# Finding the thickness of a film with (10-10) faces that gives Li3YBi2 (P-3m1) its wanted mean nearest-neighbour distance

Calculations with PBE in GPAW 26.7.0 tell us at which thickness of a film with (10-10) faces the mean nearest-neighbour distance of Li3YBi2 (P-3m1) equals 2.8738 Å within 0.0020 Å. The available runs use 4, 8.1, 12.1 and 16.1 Å, and nothing lies in between.

Starting at 4 Å, we find 2.8931 Å. The search starts at the end of the available range, but the value there is too high. As a result, every remaining candidate lies on one side, and 12.1 Å comes next. It yields 2.8586 Å. The target lies between the results at 4 Å and 12.1 Å, so the next run is at 8.1 Å, between them. It gives 2.8743 Å. That is close enough to the target of 2.8738 Å, and the search ends here.